Can one of 9 films that contain gallium reach an electron affinity of 3.7 eV? A match within 0.1 eV counts. We test candidates one after another with r2SCAN, run in VASP. The crystal structures were relaxed beforehand with a different method, PBEsol. Past calculations have worked out the band gap for each of these crystals. The table below collects them.

| candidate | crystal structure | film | band gap (eV) |
|---|---|---|---|
| AlGaPN(11-20) | P3m1 | 5.2 Å | 1.54 |
| GaIn4Sb5(100) | Imm2 | 6.8 Å | 0.30 |
| GaN(001) | rock salt | 12.7 Å | 0.62 |
| Al5Ga2N7(110) | – | 11 Å, Ga at the surface | 2.88 |
| Al2Ga3P5(11-20) | R3m | 3.9 Å | 2.27 |
| Ga3AsP2(11-20) | P3m1 | 7.8 Å | 1.37 |
| Ga2AsP(11-20) | R3m | 5.9 Å | 0.49 |
| Ga2In3SbAs4(100) | Imm2 | 8.5 Å | 1.06 |
| GaBSb2(11-20) | R3m | 4.0 Å | 1.11 |

Earlier results give a useful hint, at least for films that contain gallium. The band gaps and electron affinities mostly move in opposite directions. So a candidate with a larger band gap likely has a smaller electron affinity.

We start with Ga2AsP(11-20). The result is 4.9 eV.

The result is above the target. We turn to a crystal with a larger band gap: Al5Ga2N7(110), at 2.88 eV. Its result is 3.3 eV.

A linear estimate puts the ideal band gap at about 2.28 eV. Among those left, Al2Ga3P5(11-20) is nearest with 2.27 eV. It gives 3.7 eV.

That matches the target of 3.7 eV. The search ends here, after three runs.